**The band gap of SiGe (zinc blende) as a function of thickness of a hydrogen-capped film with (110) faces**

Using PBE in VASP, we search for the thickness of a hydrogen-capped film with (110) faces at which SiGe (zinc blende) has a band gap of 2.15 eV, to within 0.07 eV. All structures used here were relaxed beforehand with PBEsol. Calculations are available only at 3.9, 9.8, 15.7 and 21.5 Å.

The calculation at 15.7 Å, the starting point, gives 0.87 eV.
With the value too low and only one point available, the direction is unclear. A second run at 21.5 Å gives 0.76 eV.
The last step went the wrong way, so we try 9.8 Å on the other side. This gives 1.08 eV.
The last step went the right way, yet not far enough. A further run at 3.9 Å gives 2.16 eV.
With this, the search for 2.15 eV is complete after four runs.